Among 9 crystals that contain oxygen, I search for a density of 4.194 g/cm³ within 0.090 g/cm³, using PET-OMAD-S+D3(BJ) in UPET for one candidate after another.

Below, the candidates are listed with their known mean atomic mass.

| candidate | structure | mean atomic mass (u) |
|---|---|---|
| Sr2TaBiO6 | R-3 | 66.12 |
| GeO2 | P3_121 | 34.88 |
| SeO3 | C2/m | 31.74 |
| BaSrZnMoO6 | R-3m | 48.23 |
| HfMoO5 | Pm | 50.63 |
| CaTiO3 | I4/mcm | 27.19 |
| TiO2 | Pbca | 26.62 |
| Ba2LaNbO6 | C2/m | 60.25 |
| MgSiO3 | R-3 | 20.08 |

Among crystals that contain oxygen, those with a higher mean atomic mass have mostly shown a higher density in earlier results. I relied on this when selecting candidates.

My first calculation is for MgSiO3 and gives 3.838 g/cm³.

To bring the value up, I pick TiO2, with a higher mean atomic mass (26.62 u), and get 4.225 g/cm³.

With this result, the search is complete. This is the crystal I was after.